The share of K replaced by Li required for a chosen density in KI (rock salt)

The density of KI (rock salt) depends on the share of K replaced by Li. We seek the setting that gives 3.234 g/cm³, within 0.020 g/cm³, using calculations with PBEsol in VASP 6.6.1. Runs may be carried out at 0, 25, 50, 75 and 100 %, and at no other settings.

We begin at 50 %, which yields 3.475 g/cm³. This value is too high. One run alone cannot show which way to go, so we next calculate at 75 %, with the result 3.763 g/cm³.

A straight line through the last two runs reaches the target at about 29 %. The nearest available setting is 25 %, which gives 3.304 g/cm³. We have moved the right way but have not yet gone far enough. A run at 0 % gives 3.196 g/cm³. The settings 0 % and 25 % are neighbours, and their results bracket the target of 3.234 g/cm³. Neither result, however, lies within the tolerance. The closer of the two is 0 %, with 3.196 g/cm³. A straight line between the two results reaches the target at about 9 %.

For reference, the table below lists every run described above, in the order in which it was made.

| share replaced (%) | density (g/cm³) |
|---|---|
| 50 | 3.475 |
| 75 | 3.763 |
| 25 | 3.304 |
| 0 | 3.196 |